The task is to find, among 9 crystals of two elements, one whose minimum direct gap is 3.598 eV within 0.090 eV. The minimum direct gap comes from HSE06 calculations in VASP, run for one candidate at a time. These runs start from structures that had already been relaxed with r2SCAN. Every candidate has a known mean atomic mass, shown in the following table.

\begin{tabular}{lrr}
\hline
candidate & structure & mean atomic mass (u) \\
\hline
TlSe & I4/mcm & 141.7 \\
ZnAs & Pbca & 70.2 \\
MgSe & zinc blende & 51.6 \\
BaSe3 & P4/mbm & 93.6 \\
BAs & zinc blende & 42.9 \\
LaN & P6\_3/mmc & 76.5 \\
SnSe2 & I-42d & 92.2 \\
Si3Sn5 & Cm & 84.7 \\
WO3 & P4/nmm & 58.0 \\
\hline
\end{tabular}

Earlier results for crystals of two elements show that those with a higher mean atomic mass mostly have a smaller minimum direct gap. That guides the choice of the next candidate.

The search begins with BaSe3, which gives 1.735 eV. Since the value falls short, a candidate with a lower mean atomic mass comes next. That is MgSe (51.6 u), which gives 3.627 eV. With this result inside the tolerance, the search is complete after two runs.